Among 12 crystals of space group R3 that contain phosphorus, we seek one with a density of 4.336 g/cm³ ± 0.300 g/cm³, computing candidates in turn with PBE using VASP. For guidance, the mean atomic mass of each candidate is listed:

| candidate | mean atomic mass (u) |
|---|---|
| MnFeP2O6 | 26.87 |
| Ga2InP3 | 57.86 |
| CdFeCoSb2P6O24 | 29.73 |
| TaWMoP3 | 92.28 |
| KNaP2O6 | 22.00 |
| In8As7P | 92.12 |
| BaCo2AsPO8 | 37.62 |
| InB2P3 | 38.23 |
| Al6SbAs4P | 51.19 |
| Pt4Bi5P3 | 159.85 |
| Al5InAsP5 | 39.96 |
| Ga7Sb3AsP3 | 72.94 |

Earlier results show that crystals of space group R3 that contain phosphorus with a higher mean atomic mass mostly have a higher density. The selection follows this trend. We start with MnFeP2O6, whose density comes out as 2.872 g/cm³. The value is too low. Al5InAsP5, with a higher mean atomic mass (39.96 u), gives 3.002 g/cm³. This is too low, so a crystal with a higher mean atomic mass follows: Ga2InP3 (57.86 u), giving 4.245 g/cm³. This crystal is the one sought, and the search ends.